**Pressure needed for a chosen lattice parameter a in CdPbAs2 (P-4m2)**

At what pressure does the lattice parameter a of CdPbAs2 (P-4m2) reach 4.42 Å, within 0.01 Å? Calculations with PBE in GPAW were used to find out. Calculations are available only at the following settings: 0, 2, 4 and 8 GPa.

At 8 GPa, the starting point, the result is 4.27 Å. The value so far is too low. Since pressure usually shortens the lattice parameters, the next setting to try is 2 GPa, which gives 4.40 Å.

The change went the right way but too little. Pushing on to 0 GPa gives 4.45 Å. Here the available settings are simply too coarse. The target of 4.42 Å falls between neighbouring settings 0 GPa and 2 GPa, and neither result is within the tolerance. Interpolating in a straight line gives about 1.2 GPa. The closest actual result is 4.40 Å, for 2 GPa.

The runs described in this entry are summarised below, in the order in which they were run.

```
pressure (GPa)  a (Å)
8                4.27
2                4.40
0                4.45
```